We searched 11 crystals that contain indium for a volume per atom of 25.8 Å³ (within 0.7 Å³). The volume per atom of each candidate was computed in turn with r2SCAN in VASP. Below, the candidates are listed together with their known mean atomic mass.

| candidate | structure | mean atomic mass (u) |
|---|---|---|
| AlInSbP | Pmm2 | 73.6 |
| Al3InAs4 | P2/m | 61.9 |
| In2CdGeP4 | I-42m | 67.3 |
| InTl2Bi3 | P4/mmm | 191.8 |
| Sc5InN6 | P2/m | 35.3 |
| In3BiTe4Se2 | Imm2 | 122.2 |
| Ga2In3As5 | C2 | 85.9 |
| AlInSe2 | Pmmm | 74.9 |
| LiInPb2O6 | P-31m | 63.2 |
| AlInSe3 | Cm | 75.7 |
| Al2GaIn5Se8 | C2 | 83.1 |

In earlier results for crystals that contain indium, candidates with a higher mean atomic mass mostly also had a larger volume per atom, so we let the mean atomic mass steer the search. The search starts with AlInSe2, which gives 24.0 Å³. Being below the target, this calls for a candidate with a higher mean atomic mass. Ga2In3As5, at 85.9 u, gives 26.0 Å³. This meets the target of 25.8 Å³ within the tolerance, so the search ends with this crystal.